## Looking for the biaxial strain in the (110) plane that gives AgPt3 (Cu3Au type) the wanted mean nearest-neighbour distance

Looking for the biaxial strain in the (110) plane that puts the mean nearest-neighbour distance of AgPt3 (Cu3Au type) at 2.7325 Å to within 0.0030 Å, using EAM calculations in LAMMPS. The available settings are limited to 0, +0.5, +1 and +1.5 %, and the answer must be sought among these.

Starting point 0 %, result 2.7720 Å. Since the first run already used an extreme setting and its value was too high, the search can only move one way. +1 % is next and gives 2.7416 Å. A straight line through the last two runs hits the target at about +1.30 %. The nearest available setting is +1.5 %, which gives 2.7276 Å. Between +1 % and +1.5 %, which sit next to each other among the available settings, the result passes through 2.7325 Å, but neither run lands within the tolerance. We keep +1.5 % as the closest, at 2.7276 Å. Drawing a straight line between the two gives about +1.32 % for the target.